Picking a crystal from the crystals that contain titanium by its density

I want to find which of 11 crystals that contain titanium has a density of 11.6 g/cm³, within 0.3 g/cm³. I calculate the density for one candidate at a time with PBE in VASP 6.6.1.

Known beforehand for all candidates: the mean atomic mass, as follows.

```
candidate    structure  mean atomic mass (u)
TiTaWC3           Imm2                 74.78
TiNbAl3Cu3       P-4m2                 51.54
HfTiSi2           Pmmn                 70.63
ZrTiNb2Si4        Pmm2                 54.66
ZrTiN2            Pmmn                 41.78
TiNbCo6         P4/mmm                 61.80
TiTaWN3             Cm                 75.78
TiAl2Cu           Imm2                 41.34
Hf3Ti3N8          Imm2                 56.51
ZrTi3B8         P6/mmm                 26.78
Ti4Ni4Si3Ge         Pm                 48.59
```

Among crystals that contain titanium, a higher mean atomic mass has mostly gone with a higher density in earlier results, so I let that guide the choice.

1. For ZrTi3B8, the first candidate, the result is 4.9 g/cm³.
2. To bring the value up I chose TiNbCo6, whose mean atomic mass of 61.80 u is higher. Its result is 8.7 g/cm³.
3. The result is below the target, so I picked TiTaWN3, with a higher mean atomic mass of 75.78 u. Result: 12.2 g/cm³.
4. The last two results point, along a straight line, to a mean atomic mass near 73.38 u. I ran TiTaWC3, whose mean atomic mass is 74.78 u, and got 11.7 g/cm³.

That matches 11.6 g/cm³ within tolerance, so I have my crystal.